**The c-axis lattice thermal conductivity at 300 K of C (diamond) as a function of biaxial strain in the (001) plane: locating a target value**

Our question concerns C (diamond): which biaxial strain in the (001) plane yields a c-axis lattice thermal conductivity at 300 K of 2573 W/(m K) within 30 W/(m K)? We proceed by running PBEsol calculations in GPAW. Calculations are available only at -1.6, -0.8, +0.8 and +1.6 %, so the answer has to be one of these settings.

The first run, at +1.6 %, gives 2085 W/(m K).

Starting from the end of the range gave a value that was too low. That leaves settings on one side only. With +0.8 % the result is 2240 W/(m K).

Fitting a straight line to the last two runs puts the target at about -0.92 %. We take -0.8 %, as close as we can get, and find 2572 W/(m K).

Since this is within the tolerance of the target value, the search is complete after three runs.